## Biaxial strain in the (001) plane required for a target density of states near the Fermi level of Si3GeC2 (I-4m2)

Target: a density of states near the Fermi level of 0.206 states/eV per atom for Si3GeC2 (I-4m2), within 0.004 states/eV per atom, set by biaxial strain in the (001) plane. Runs use PBEsol in VASP. Calculations are available only at -4.5, -3, -1.5 and 0 %.

First run: 0 %, with 0.197 states/eV per atom. The first run used an extreme setting and gave a value that is too low, which leaves settings on one side only. The next is -3 %, giving 0.230 states/eV per atom. The last two runs, joined by a straight line, reach the target at about -0.8 %. The run at -1.5 %, the nearest setting, yields 0.209 states/eV per atom. The target 0.206 states/eV per atom is met within the tolerance, which ends the search after three runs.